The aim is to find, among 10 crystals that contain zirconium, one whose band gap is 2.4 eV within 0.2 eV. Candidates are done one at a time, with PW91 in SIESTA 5.4.2. The structures were relaxed with PBEsol before these calculations.

Known beforehand is the mean atomic mass of every candidate:

```
candidate      structure  mean atomic mass (u)
BaSrZr2O6           Pmm2                    50
ZrV2         cubic Laves                    64
Mg2ZrTiO6         P4/mmm                    28
ZrHfC2             P-6m2                    73
Zr3HfO8            P-4m2                    48
ZrHfC2          I4_1/amd                    73
ZrCo6Si3Ge3        P-6m2                    57
BaSc2ZrO6         P4/mmm                    41
ZrHfO4            I4_1/a                    56
ZrO2            P4_2/nmc                    41
```

Earlier results for crystals that contain zirconium show that a higher mean atomic mass mostly goes with a smaller band gap. This guides the choice among the candidates.

1. ZrHfO4 goes first and gives 4.3 eV.
2. The result lies above the target. Next is ZrHfC2 (I4_1/amd), with a higher mean atomic mass of 73 u. It gives 0.0 eV.
3. By a straight line through the last two results, the target lies near a mean atomic mass of 64 u. ZrV2 comes closest among the rest (64 u) and gives 0.0 eV.
4. Since this falls short of the target, the search moves to a lower mean atomic mass. ZrCo6Si3Ge3 has 57 u and gives 0.0 eV.

After four runs, the search stops here. The wanted crystal should have a mean atomic mass from 56 u to 57 u. This follows from the results so far and the search rule. No remaining candidate lies in that window. The closest result was for ZrHfO4, with 4.3 eV.